## Finding a target surface energy among films that contain strontium

The search covers 9 films that contain strontium. Target: a surface energy of 0.24 J/m², within 0.03 J/m². Each run is one SevenNet-0 calculation in SevenNet 0.13.0 for one candidate.

We already know the mean nearest-neighbour distance of every candidate from earlier calculations. Here they are.

```
candidate        crystal structure   film  mean nearest-neighbour distance (Å)
SrAuBi(11-20)             P6_3/mmc  9.8 Å                                 2.94
SrBi3(111)              Cu3Au type  5.8 Å                                 3.38
SrPd2As2(100)               I4/mmm  6.5 Å                                 2.64
Sr2HfSnO6(100)                I4/m  5.7 Å                                 2.10
Sr2FeCuSO3(100)             P4/nmm  7.7 Å                                 2.17
BaSrHf2O6(100)               I-42m  8.7 Å                                 2.14
BaSrI2F2(010)               P2_1/m  6.8 Å                                 2.68
BaSrZr2O6(100)               I-42m  8.7 Å                                 2.17
SrAg2Si2(100)               I4/mmm  6.6 Å                                 2.63
```

For films that contain strontium, a larger mean nearest-neighbour distance mostly means a lower surface energy. We use this to choose the next candidate. First candidate: SrAg2Si2(100). Result: 0.73 J/m². Above the target. Next candidate: SrBi3(111), with a larger mean nearest-neighbour distance of 3.38 Å. Result: 0.23 J/m². Result: SrBi3(111), with 0.23 J/m². That meets the target. Runs used: two runs.